A search among crystals that contain tin for a chosen minimum direct gap

I sought, among 11 crystals that contain tin, a crystal with a minimum direct gap of 1.22 eV within 0.09 eV. The minimum direct gap was computed with LDA in CP2K 2026.2, one candidate at a time. For each candidate I already have the mean nearest-neighbour distance from previous calculations, which the following table lists.

| candidate | structure | mean nearest-neighbour distance (Å) |
|---|---|---|
| MgCdSnO3 | Pmm2 | 2.0112 |
| CdSn3O4 | C2/m | 2.1696 |
| SnCN2 | R-3m | 1.5544 |
| Si7Sn | Amm2 | 2.3573 |
| Mg2SnO4 | Imma | 2.0131 |
| Y2SnPbO6 | R-3 | 2.1284 |
| SiGeSn2 | P-4m2 | 2.5761 |
| SnS2 | CdI2 type | 2.5571 |
| ZnSn3O4 | Pmm2 | 2.0880 |
| Na4SnO3 | Cc | 2.1365 |
| SnPb3Te4 | P4/mmm | 3.1542 |

My choice is guided by earlier results for crystals that contain tin, in which those with a larger mean nearest-neighbour distance mostly show a smaller minimum direct gap.

A first calculation, for MgCdSnO3, gives 0.93 eV. Too low. The next choice is therefore SnCN2, with a smaller mean nearest-neighbour distance of 1.5544 Å. Its result is 1.22 eV. That matches the target of 1.22 eV, and the search among the crystals is complete.